**Identification of a crystal with a target elastic constant C13 among crystals of space group I-42d**

Among 9 crystals of space group I-42d, the one with an elastic constant C13 of 128 GPa, within 1 GPa, was sought. The elastic constant C13 was calculated for one candidate at a time at the PBEsol level with VASP 6.6.1. Earlier calculations provide the mean nearest-neighbour distance for every candidate. These values are given below.

<table>
<tr><th>candidate</th><th>mean nearest-neighbour distance (Å)</th></tr>
<tr><td>GaCuSe2</td><td>2.3969</td></tr>
<tr><td>MgTiN2</td><td>1.9629</td></tr>
<tr><td>GaAlP2</td><td>2.3605</td></tr>
<tr><td>Al2TeC</td><td>2.1692</td></tr>
<tr><td>InAgS2</td><td>2.4857</td></tr>
<tr><td>BeSnSb2</td><td>2.5382</td></tr>
<tr><td>AgGaS2</td><td>2.3405</td></tr>
<tr><td>MgSnAs2</td><td>2.6160</td></tr>
<tr><td>CuBTe2</td><td>2.3462</td></tr>
</table>

For crystals of space group I-42d, earlier results indicate that the elastic constant C13 is mostly lower when the mean nearest-neighbour distance is larger. This relation was applied in selecting the candidates. The first candidate was BeSnSb2, for which an elastic constant C13 of 36 GPa was obtained. This result is too low, so a crystal with a smaller mean nearest-neighbour distance was chosen next: MgTiN2, whose mean nearest-neighbour distance is 1.9629 Å. It gave 128 GPa. With this value, the crystal sought was found, and no further candidates were examined.